The question here is which of 11 crystals that contain oxygen has a bulk modulus of 176 GPa, to within 6 GPa. We calculate the bulk modulus for one candidate at a time with PBEsol in VASP.

Earlier calculations give the following formation energies for the candidates.

| candidate | structure | formation energy (eV/atom) |
|---|---|---|
| NiSb2O6 | P-31m | -1.2567 |
| BaSn2PbO6 | Amm2 | -1.9348 |
| AlInCu2O4 | P2/m | -1.6117 |
| BaLaAlO4 | I4mm | -3.2002 |
| Li2SeO4 | Cmcm | -1.4756 |
| ScTaO4 | P2_1 | -3.2764 |
| Sr2TaGaO6 | Fm-3m | -2.8819 |
| KBa2BrO6 | Fm-3m | -1.5057 |
| MgZnCd2O4 | R3m | -1.5082 |
| TiGeO4 | Cmmm | -2.4637 |
| ZnGeO2 | Pm | -1.2202 |

For crystals that contain oxygen, previous results suggest that the bulk modulus is usually lower when the formation energy is higher. This steers the search.

We start with ScTaO4, which gives 202 GPa.

The result is too high. Choosing a higher formation energy, we take Sr2TaGaO6, whose formation energy is -2.8819 eV/atom, and get 177 GPa.

The result meets the target of 176 GPa, so this is the crystal we wanted.